The target was a density of 5.53 g/cm³, within 0.04 g/cm³, for BaF2 (fluorite), to be reached by choosing the pressure. The calculations were done with PBEsol in Quantum ESPRESSO 7.5. No runs were possible at settings other than 0, 4, 8 and 12 GPa.

The starting point was 0 GPa, where the value came out as 4.97 g/cm³. At this point the result was too low. It is known that pressure raises the density, so the search moved to 8 GPa. This gave 5.50 g/cm³. That value was close enough to 5.53 g/cm³, and the search stopped there, having taken two runs.